Among 15 crystals that contain tin, I searched for the one whose band gap is 2.724 eV, with a tolerance of 0.100 eV. I calculated the band gap for each candidate in turn using r2SCAN in the unnamed plane-wave code. For each candidate, the formation energy is known from earlier calculations, as shown in the following table.

```
candidate             formation energy (eV/atom)
Si4Ge2SnC3 (P3m1)                          0.091
Ac2ZnSn (Heusler)                         −0.492
TiSi2SnO8 (Cmmm)                          −2.621
ZnSnO3 (R3c)                              −1.743
ZrHf2SnPb4O12 (Amm2)                      −2.451
Si4Ge5Sn (I-4m2)                           0.052
Ta6AlSnC4 (P-6m2)                         −0.590
GeSnSb2Te5 (Cm)                           −0.092
BaSrZrSnO6 (P4/nmm)                       −3.040
ZrHfSn2O6 (R3m)                           −2.679
SiGe3Sn2 (Cmc2_1)                          0.049
Ta2GeSn (P-6m2)                            1.255
ZrGe2SnO8 (P-1)                           −2.163
Al2Sn (antifluorite)                       0.382
Si2Ge3SnPbC (Pm)                           0.368
```

For crystals that contain tin, earlier results suggest that the band gap is mostly smaller when the formation energy is higher. I used this rule to pick candidates. I started with Al2Sn, which gave 0.000 eV. Since the result was below the target, I moved to a lower formation energy and tried ZnSnO3 (−1.743 eV/atom), which gave 1.999 eV. I drew a straight line through my last two results, which reaches the target at a formation energy of roughly −2.514 eV/atom. I therefore chose ZrHf2SnPb4O12, whose formation energy is −2.451 eV/atom, and got 2.730 eV. I took this crystal as the answer, having made three runs.